At which thickness of a film with (10-10) faces does the ionisation energy of HgTe (wurtzite) reach 4.91 eV, within 0.01 eV? We answer this with PBEsol calculations in GPAW 26.7.0. Runs can be performed at 4, 8, 12 and 16 Å, but not at any intermediate setting.

Starting at 16 Å, we obtain 4.86 eV. A value that is too low at an end setting leaves only one direction open. Moving that way, we try 12 Å next and find 4.88 eV. Not far enough yet. Continuing to 8 Å gives 4.91 eV. This lies within the tolerance, which completes the search.

The table below lists all runs described above, in the order in which they were made.

| thickness (Å) | ionisation energy (eV) |
|---|---|
| 16 | 4.86 |
| 12 | 4.88 |
| 8 | 4.91 |